### Searching among crystals that contain hafnium for a target formation energy

Among 14 crystals that contain hafnium, we look for a formation energy of -2.67 eV/atom, within 0.10 eV/atom. The formation energy of each candidate is calculated in turn, with r2SCAN in VASP 6.6.1. The following table gives the mean nearest-neighbour distance for each candidate, as obtained in earlier calculations.

```
candidate     structure  mean nearest-neighbour distance (Å)
ZrHfGe2O8            P2                                 1.91
Hf2CS          P6_3/mmc                                 2.38
HfTiPb2O6          I4mm                                 2.06
ZrHf2TiWN5         Imm2                                 2.19
HfSe2          fluorite                                 2.83
BaSrHfSnO6         R-3m                                 2.22
Sr3Hf2TiO9       P4/mmm                                 2.16
Hf5Ge3PbC3         P3m1                                 2.35
Hf2N             rutile                                 2.22
ZrHfTaNb2N5        Imm2                                 2.20
ZrHfTiSe6          P3m1                                 2.63
HfSnS4             C2/c                                 2.47
BaSrHf2O6          Cmcm                                 2.21
Hf3Cu        Cu3Au type                                 3.00
```

Among crystals that contain hafnium, a larger mean nearest-neighbour distance has mostly gone with a higher formation energy in earlier results. This tells us where to look first.

The search starts at Hf3Cu, and the formation energy we obtain is 0.13 eV/atom. That is too high, so we turn to a crystal with a smaller mean nearest-neighbour distance: Hf5Ge3PbC3, with 2.35 Å. It gives -0.12 eV/atom. The result is above the target, so the next candidate should have a smaller mean nearest-neighbour distance. We take ZrHfGe2O8, whose mean nearest-neighbour distance is 1.91 Å, and get -2.75 eV/atom. This result agrees with -2.67 eV/atom within the tolerance, and the search ends with this crystal after three runs.